This study searches for the biaxial strain in the (0001) plane that brings the volume per atom of LiAlSn2O6 (R3) to 10.6 Å³, to within 0.1 Å³, using PBEsol calculations in SIESTA 5.4.2. Runs can be performed at -1.2, 0, +1.2 and +2.4 %, and at no settings in between.

The search begins at 0 %, with a result of 10.8 Å³. At this point the result is too high. It is known that stretching a crystal usually gives it more volume. This points the search toward −1.2 %, where the value is 10.6 Å³. At −1.2 %, the calculation gives 10.6 Å³, which meets the target of 10.6 Å³. In total, two runs were needed.